Candidates from crystals of space group Fm-3m with a prescribed density

This section describes a search among 13 crystals of space group Fm-3m for a density of 7.127 g/cm³ (tolerance 0.200 g/cm³). Candidates were calculated sequentially with PET-MAD-S 1.6 in UPET.

The table below lists the candidates together with their mean atomic mass, which is known in advance.

```
candidate	mean atomic mass (u)
Pt7Sn	185.53
Cs2ZrCl6	63.30
Y6ZnGaC2	69.26
Si3Sn	50.74
Li3Zn	21.55
Rb2PdF6	43.48
Ba3WO6	69.18
Y6AlGaC2	65.42
Tl2SnF6	71.27
Nb3Mo	93.67
ZrTiGe2O6	38.03
In3Sn	115.79
Cs2YAuCl6	76.44
```

For crystals of space group Fm-3m, earlier calculations indicate that the density is mostly higher where the mean atomic mass is higher. This relation informed the order in which candidates were examined.

The calculation for Ba3WO6, the first candidate, gives 6.630 g/cm³. The value lies below the target. The next candidate, Cs2YAuCl6, has a higher mean atomic mass of 76.44 u and yields 4.110 g/cm³. For Cs2YAuCl6, the value departs from the target instead of approaching it. The mean atomic mass alone therefore does not account for the trend. As the result falls short of the target, we turned to In3Sn, whose mean atomic mass is higher (115.79 u). The calculated value is 7.261 g/cm³. This crystal is therefore the one sought, and the search ends here.